This section finds the thickness of a film with (001) faces at which the minimum direct gap of SrO (rock salt) comes to 2.740 eV, within 0.004 eV, using calculations with LAK in VASP 6.6.1. The geometries come from an earlier relaxation with PBE. Calculations are available only at 7.8, 10.4, 13 and 15.6 Å.

The first run, at 7.8 Å, gives 2.640 eV. At the first setting, which lies at the edge of the range, the value was too low. The search continues on the only side left, with 13 Å, and the result is 2.742 eV. That is close enough to the target of 2.740 eV, and the search stops here.